## A target density in crystals of space group Cmc2_1 that contain oxygen

The goal: among 12 crystals of space group Cmc2_1 that contain oxygen, find a density of 4.33 g/cm³. Within 0.10 g/cm³ is fine. The density comes from SevenNet-0, run in SevenNet, candidate by candidate.

First, the mean atomic mass. We already have it for all of them:

| candidate | mean atomic mass (u) |
|---|---|
| NbSbO5 | 42 |
| Ge2N2O | 38 |
| Ti2N2O | 28 |
| LaSbO4 | 54 |
| Cs2PbO3 | 87 |
| Mg3Zr2O7 | 31 |
| ScNbO4 | 34 |
| La3AlO6 | 54 |
| Mg3Ti2O7 | 23 |
| LaTaO4 | 64 |
| Mg3Hf2O7 | 45 |
| Zn2GaNO2 | 41 |

In crystals of space group Cmc2_1 that contain oxygen, earlier results link the two. A higher mean atomic mass mostly means a higher density. We let that steer the choice.

The first run is La3AlO6, and it gives 5.69 g/cm³. That's above the target. We go for a lower mean atomic mass: Ge2N2O, with 38 u. Result: 4.39 g/cm³. This crystal fits. The search ends here.